Determination of the pressure that sets the density of ZnAu (CsCl type)

This section determines the pressure for which ZnAu (CsCl type) has a density of 14.5 g/cm³, with a tolerance of 0.1 g/cm³. The calculations were done with UPET at the PET-OMat-S level. Permitted settings for the runs: 0, 5, 10 and 15 GPa.

A first calculation at 0 GPa yields 13.5 g/cm³.

Given that the present value is too low and that pressure raises the density, the appropriate next setting is 10 GPa. It gives 14.5 g/cm³.

This is within the tolerance, and the search ends.